Selecting from crystals of space group Cc by band gap

This search covers 13 crystals of space group Cc. It seeks a band gap of 0.67 eV (tolerance 0.10 eV) and calculates it with HSE06 in VASP 6.6.1 for one candidate at a time. Structures were relaxed beforehand with PBEsol. Already available for all candidates is the mean atomic mass:

```
candidate     mean atomic mass (u)
Cd4SnS6                       69.2
GaCuTeSe                      85.0
HfSi2N4                       41.5
In2S3                         65.2
Si2GeN4                       26.4
AlGaSe3                       66.7
AlInSe3                       75.7
Li2GeS3                       30.4
BiSbSe3                      113.5
TiSiN2O                       24.0
Li2HgSiTeSe3                  75.9
Cd4Te3Se                     113.9
Si5GeN8                       23.2
```

Among crystals of space group Cc, a higher mean atomic mass has mostly gone with a smaller band gap in earlier results, and the choice follows this.

The first candidate is Cd4SnS6. Its band gap comes out at 2.24 eV.

Above the target. A higher mean atomic mass is tried with BiSbSe3 (113.5 u), which gives 0.65 eV.

This is the crystal that was sought, and the search ends.